**Candidates for a target density of states near the Fermi level among films that contain yttrium**

Sought: a crystal, out of 11 films that contain yttrium, whose density of states near the Fermi level is within 0.06 states/eV per atom of 1.09 states/eV per atom. Method: PBE. Program: VASP. One candidate per run.

The mean nearest-neighbour distance of each candidate, known from earlier calculations, is listed below.

```json
[
  {"candidate": "YMgTl(10-10)", "crystal structure": "P-62m", "film": "13.1 Å", "mean nearest-neighbour distance (Å)": 3.03},
  {"candidate": "LuY(0001)", "crystal structure": "–", "film": "11 Å, Y at the surface", "mean nearest-neighbour distance (Å)": 3.43},
  {"candidate": "LaY(10-10)", "crystal structure": "NiAs type", "film": "12.7 Å", "mean nearest-neighbour distance (Å)": 3.54},
  {"candidate": "YSi(100)", "crystal structure": "Cmcm", "film": "6.4 Å", "mean nearest-neighbour distance (Å)": 2.68},
  {"candidate": "YSb(001)", "crystal structure": "rock salt", "film": "18.6 Å", "mean nearest-neighbour distance (Å)": 3.07},
  {"candidate": "YNi(010)", "crystal structure": "Pnma", "film": "8.2 Å", "mean nearest-neighbour distance (Å)": 2.58},
  {"candidate": "Na3Y3InCd2Ag3(110)", "crystal structure": "–", "film": "8 Å, Cd at the surface", "mean nearest-neighbour distance (Å)": 3.09},
  {"candidate": "La3Y(0001)", "crystal structure": "–", "film": "9 Å, La at the surface", "mean nearest-neighbour distance (Å)": 3.64},
  {"candidate": "Li3Y2Ag5(110)", "crystal structure": "–", "film": "11 Å, Y at the surface", "mean nearest-neighbour distance (Å)": 2.75},
  {"candidate": "YSc2Cu3(110)", "crystal structure": "–", "film": "7 Å, Sc at the surface", "mean nearest-neighbour distance (Å)": 2.83},
  {"candidate": "Na3Y3InTl2Ag3(110)", "crystal structure": "–", "film": "8 Å, Tl at the surface", "mean nearest-neighbour distance (Å)": 3.11}
]
```

The selection uses a trend seen in earlier results for films that contain yttrium: a larger mean nearest-neighbour distance mostly comes with a higher density of states near the Fermi level.

The search begins with LuY(0001), for which the calculated density of states near the Fermi level is 2.24 states/eV per atom. Too high. Moving to a smaller mean nearest-neighbour distance, YSc2Cu3(110) (2.83 Å) is calculated next and gives 1.09 states/eV per atom. With 1.09 states/eV per atom, YSc2Cu3(110) lies within the tolerance. The search ends after two runs.